Which biaxial strain in the (0001) plane gives TiSnSe2S2 (P3m1) a maximum zone-centre phonon frequency without LO shift of 322.1 cm⁻¹? We accept results within 0.5 cm⁻¹. The calculations use the unnamed code with rVV10. The choice is limited to -1, -0.5, 0, +0.5 and +1 %. A run at a setting in between is not possible.

The first run, at +1 %, gives 312.6 cm⁻¹. The first run used the setting at one end of the range, and its result was too low. Only settings on one side remain. The next run uses 0 % and gives 318.8 cm⁻¹. The linear estimate from the last two runs is about -0.53 %. The closest setting we can use is -0.5 %. There the result is 319.3 cm⁻¹. The last step went the right way, but not far enough. So we go on to -1 %. It gives 321.8 cm⁻¹. That is within the tolerance, so the search stops here.

The runs are summed up in the table that follows. They appear in the order in which they were made.

\begin{tabular}{lr}
\hline
strain (\%) & max. phonon at Γ, no LO shift (cm⁻¹) \\
\hline
1 & 312.6 \\
0 & 318.8 \\
-0.5 & 319.3 \\
-1 & 321.8 \\
\hline
\end{tabular}